Which of 12 crystals that contain cobalt has a density within 0.090 g/cm³ of 8.775 g/cm³? Candidates are calculated one by one with EAM in LAMMPS 22 Jul 2025.

Each candidate's mean atomic mass is known beforehand and is given in the table below.

```
candidate,structure,mean atomic mass (u)
FeCo7,Cmm2,58.5
Fe2CoNi2Pt3,Pmm2,109.2
Co3Ni2Pd5,P3m1,82.6
Fe4Co3,R-3m,57.2
Fe6Co5Pt,Pmmm,68.7
Fe3Co3Ni4Pd2,Cm,66.0
Al2CoPt,Heusler,77.0
FeCo,Cmmm,57.4
FeCo2Pd,P2/m,70.0
CoCu3,Pmm2,62.4
Fe3Co2Ni3,Pm,57.7
Fe4CoNi2Pt,P4/mmm,74.3
```

Among crystals that contain cobalt, a higher mean atomic mass has mostly gone with a higher density in earlier results. The choice of candidates follows this trend.

For the first candidate, Fe2CoNi2Pt3, the density comes out as 14.822 g/cm³.

The value exceeds the target, so the search moves to a lower mean atomic mass. FeCo7, at 58.5 u, gives 8.716 g/cm³.

This crystal is the one that was looked for, and the search ends here.